**Tuning the density of TiIr3 (Cu3Au type) through the pressure**

This section searches for the pressure at which TiIr3 (Cu3Au type) has a density of 18.28 g/cm³, within 0.02 g/cm³. The runs use r2SCAN in VASP 6.6.1. Results are available for 0, 2, 4, 6 and 8 GPa, and nowhere in between.

The first run, at 0 GPa, gives 18.07 g/cm³. So far the result is too low, and pressure raises the density. This points to 4 GPa as the next setting. It gives 18.29 g/cm³. That result is close enough to 18.28 g/cm³, and the search stops after two runs.